To find the biaxial strain in the (0001) plane that brings the volume per atom of Co5Cu (P-6m2) to 10.52 Å³ (tolerance 0.05 Å³), we ran a series of PBE calculations in VASP 6.6.1. Within this study, runs can be made at -3, -1.5, 0, +1.5 and +3 % and at no other setting.

A first calculation at 0 % results in 11.02 Å³. At this stage the result was too high. It is known that stretching a crystal usually gives it more volume, so −1.5 % was chosen next, giving 10.79 Å³. At −3 %, the setting closest to the linear estimate of −3.3 %, the result is 10.55 Å³. The result agrees with the target of 10.52 Å³ within the tolerance, so the search stopped here.

A full record of the runs, kept in the order of execution, is given in the table below.

| strain (%) | volume per atom (Å³) |
|---|---|
| 0 | 11.02 |
| −1.5 | 10.79 |
| −3 | 10.55 |